**Density of RbNbF3 (cubic perovskite) as a function of pressure**

The question is this. At what pressure does the density of RbNbF3 (cubic perovskite) reach 5.25 g/cm³, within 0.04 g/cm³? We answer it with PBE calculations in GPAW 26.7.0. The available settings are 0, 4, 8, 12 and 16 GPa. No others can be run.

We start at 0 GPa. The result is 4.73 g/cm³.

The result so far is too low. Physics gives a guide here: pressure raises the density. Following it, we choose 4 GPa and obtain 4.97 g/cm³.

A linear estimate from the last two points puts the target near 8.7 GPa. We run at 8 GPa, the closest setting on offer, and get 5.18 g/cm³.

Closer, but not there yet. Going further, to 12 GPa, gives 5.36 g/cm³.

Settings 8 GPa and 12 GPa sit next to each other. Their results lie either side of 5.25 g/cm³. Neither falls within the tolerance. The best available is 8 GPa, at 5.18 g/cm³. Drawing a line between the two results gives about 9.6 GPa.

The table below lists every run described above, in the order in which they were made.

```
pressure (GPa)  density (g/cm³)
0                          4.73
4                          4.97
8                          5.18
12                         5.36
```